Calculations with VASP at the HSEsol level are employed to determine the biaxial strain in the (110) plane at which the minimum direct gap of AlGaCdS4 (I-4) equals 3.45 eV within 0.01 eV. The crystal structures used here had previously been relaxed with PBEsol. Only the settings -3, -2, -1 and 0 % are accessible to the calculations, which restricts the comparison to these points.

Starting at 0 %, one obtains 3.47 eV.

A value that is too high at the very end of the range leaves only the settings on one side to be tried, and the search accordingly moved to -1 %, where the result was 3.45 eV.

This value is within the tolerance of the target, so no further runs were needed, and the search was complete after two runs.